This section determines, by calculation with PET-MAD-S 1.6 in UPET, the biaxial strain in the (001) plane that gives ScCu2 (I4/mmm) a minimum optical phonon frequency of 164.3 cm⁻¹ to within 0.5 cm⁻¹. At settings other than -1.6, -0.8, 0, +0.8 and +1.6 %, no runs could be done.

The first run, at -0.8 %, gives 163.1 cm⁻¹. The value lies below the target. To establish the direction of change, a further run is made at -1.6 %, which yields 165.8 cm⁻¹. Of the two neighbouring settings -1.6 % and -0.8 %, whose results bracket the target of 164.3 cm⁻¹, neither lies within the tolerance. The best available value is 163.1 cm⁻¹, obtained at -0.8 %. A linear interpolation places the target at about -1.16 %.